The aim is to find the strain along [001] under uniaxial stress at which the Fermi velocity of MnNiSb (half-Heusler) reaches 7.826 ×10⁵ m/s, within 0.008 ×10⁵ m/s. Calculations with PBE in VASP 6.6.1 are used to answer this. Calculations are available only at -1.2, 0, +1.2 and +2.4 %, so the question can be answered only for these settings.

At 0 %, the initial calculation yields 7.875 ×10⁵ m/s. This is above the target, and a single run does not show in which direction to move, so a second run is made at +1.2 %. It gives 7.825 ×10⁵ m/s. The result is close enough to the target value of 7.826 ×10⁵ m/s, so the search ends after two runs.